The question was which of 16 crystals that contain vanadium had a density of 6.35 g/cm³, within 0.20 g/cm³. We calculated the density one candidate at a time, with LDA in SIESTA. We already had the mean atomic mass for each candidate, as the table below shows.

| candidate | mean atomic mass (u) |
|---|---|
| Hf2V2N3 (R3m) | 71.6 |
| VSn2Te3SeS2 (P3m1) | 90.5 |
| V3W (Fm-3m) | 84.2 |
| V3W (P4/mmm) | 84.2 |
| NbVPC (R3m) | 46.7 |
| Li3VO4 (Pnma) | 17.0 |
| TaVN2 (P-6) | 65.0 |
| Ca2VSbO6 (I4/m) | 34.9 |
| VP (NiAs type) | 41.0 |
| NbVSiC (R3m) | 46.0 |
| VGaSi2 (R3m) | 44.2 |
| TaVWMoO11 (R3m) | 45.8 |
| VWGe4 (Pmc2_1) | 87.6 |
| NbVO4 (Cmmm) | 34.6 |
| VFeSb (half-Heusler) | 76.2 |
| TiVAs (P4/nmm) | 57.9 |

For crystals that contain vanadium, earlier results suggested that when the mean atomic mass was higher, the density was mostly higher too. That steered the choice. The search began with VGaSi2, at 5.20 g/cm³. It was too low, so we went for a crystal with a higher mean atomic mass. That was NbVPC, at 46.7 u, and it came out at 6.39 g/cm³. That result met the target, and we were done after two runs.